Selection by minimum direct gap among crystals of space group R3m

LDA calculations in SIESTA are used to identify, among 13 crystals of space group R3m, a crystal whose minimum direct gap equals 1.893 eV within 0.080 eV. One candidate is calculated at a time. All calculations were carried out on structures previously relaxed with PBE.

The mean atomic mass of each candidate, known beforehand, is listed below.

| candidate | mean atomic mass (u) |
|---|---|
| AlGaIn2P4 | 56 |
| Al5As2P3 | 38 |
| Al4InAs2P3 | 47 |
| Si7SnC8 | 26 |
| MgZnSeS | 50 |
| CuBS2 | 35 |
| Al2SbAs | 63 |
| MgGaInO4 | 39 |
| AlInB2N4 | 27 |
| AlBN2 | 16 |
| InGaZnO4 | 45 |
| Si6SnC7 | 27 |
| AlGaSbP | 62 |

For crystals of space group R3m, it is known from earlier results that the minimum direct gap is mostly smaller where the mean atomic mass is higher. This relation is applied when candidates are chosen.

The search begins with MgZnSeS, for which a minimum direct gap of 1.783 eV is calculated. Since this result is too low, a crystal with a lower mean atomic mass is selected next: Al4InAs2P3, with 47 u, which gives 1.661 eV. Contrary to expectation, the result for Al4InAs2P3 departs further from the target. The mean atomic mass thus provides only a partial guide, and the search goes on. As the result is too low, InGaZnO4 is calculated next, its mean atomic mass of 45 u being lower. It yields 1.155 eV. This result for InGaZnO4 runs counter to the rule of thumb, so the mean atomic mass cannot be the sole determining factor. The search continues with the remaining candidates. As the result is too low, Al5As2P3 is calculated next, its mean atomic mass of 38 u being lower. It yields 2.017 eV. The target is estimated at a mean atomic mass of about 39 u by a straight line through the last two points, and MgGaInO4, with 39 u, is the closest remaining choice. It gives 1.915 eV. This crystal is therefore the one sought, and the search was ended after five runs.